Following the strain normal to the plane of ZrTiSi4 (C2/m) as the biaxial strain in the (010) plane changes, up to the target value

We want the biaxial strain in the (010) plane at which ZrTiSi4 (C2/m) has a strain normal to the plane of −0.44 %, give or take 0.06 %. To find it we run r2SCAN calculations with VASP 6.6.1. What we have to work with is a fixed set of settings, namely -1, -0.5, +0.5 and +1 %.

Beginning at −1 %, the result is 0.65 %. What we have so far is too high. Physics helps here: a crystal that is stretched in a plane usually gets thinner across it. Following that, the next setting is −0.5 %, and it gives 0.32 %. Following a straight line through the last two results lands us near +0.65 %. Running at the closest setting, +0.5 %, we get −0.32 %. Right direction, not enough distance, so we push on to +1 %, which gives −0.62 %. No available setting reaches the target. Between +0.5 % and +1 %, which are neighbours, the results straddle −0.44 % without either landing within the tolerance. The closer result belongs to +0.5 %, at −0.32 %, and if we draw a straight line between the two points, the target falls at about +0.70 %.